This search looks among 8 crystals that contain arsenic for one whose effective electron mass equals 0.869 mₑ, within 0.020 mₑ. Candidates are calculated one after the other with rVV10 in VASP.

The table below lists the band gap of each candidate, taken from earlier calculations.

| candidate | structure | band gap (eV) |
|---|---|---|
| LiAsO3 | R3m | 0.354 |
| AsSe2 | C2 | 0.746 |
| AlB2AsN2 | Cm | 1.107 |
| As2TeH4C | P2_1/c | 1.079 |
| AsPN2F4 | Cm | 3.456 |
| MgAsSe3 | R-3 | 1.053 |
| Mg2AsPSe6 | R3 | 1.304 |
| MoAsF | R3m | 1.139 |

The choice of candidates is guided by earlier results for crystals that contain arsenic: there, a larger band gap mostly comes with a larger effective electron mass.

The first candidate is AlB2AsN2, with a calculated effective electron mass of 0.475 mₑ.

The last result falls short of the target, so AsPN2F4 is calculated next, with a larger band gap of 3.456 eV. It gives 0.862 mₑ.

At 0.862 mₑ, the value for AsPN2F4 is within the tolerance. The search is complete after two runs.